Target density of NaNbO3 (R3m) and the corresponding biaxial strain in the (0001) plane

Calculations with r2SCAN in VASP were used to find the biaxial strain in the (0001) plane at which NaNbO3 (R3m) attains a density of 4.336 g/cm³, within 0.006 g/cm³. No settings other than 0, +0.8, +1.6 and +2.4 % can be used in the calculations.

A first run was made at 0 % and gave 4.377 g/cm³.

The result up to this point was too high. This, together with the fact that stretching a crystal usually lowers its density, led to +0.8 % being calculated next, and 4.337 g/cm³ was obtained.

The target of 4.336 g/cm³ was thus met within the tolerance, and no further runs were made.